Search over biaxial strain in the (10-10) plane for a target strain normal to the plane of BaSi2 (CdI2 type)

Runs with r2SCAN in the unnamed code were carried out on BaSi2 (CdI2 type) to find the biaxial strain in the (10-10) plane that gives a strain normal to the plane of 0.5 %, within 0.1 %. Calculations can be carried out only at the following settings: -1.5, -0.75, +0.75 and +1.5 %.

A first run was made at +0.75 %, giving −0.5 %. With the value so far being too low, the search is moved towards −0.75 %, because a crystal that is stretched in a plane usually gets thinner across it. This run gives 0.5 %. As the target is reached within the tolerance, the search is stopped. Two runs were made in all.